This search looks for the pressure that gives Al2InP3 (P3m1) a minimum direct gap of 2.80 eV, within 0.02 eV. All runs use G0W0@LDA in ABINIT. Before these calculations, the geometries were relaxed with PBE. Calculations can be done for 0, 2, 4, 6 and 8 GPa and for no other settings.

The first run is at 0 GPa. It gives 2.30 eV. Run one was at an extreme setting. The value was below the target. Only one direction is left to search. 4 GPa was tried next. Result: 2.63 eV. By a straight line through the last two results, the target lies near 6.1 GPa. 6 GPa is the closest setting available. It yields 2.75 eV. The last step went the right way but not far enough. The next run is at 8 GPa. It gives 2.80 eV. This lies within the tolerance. The search ends.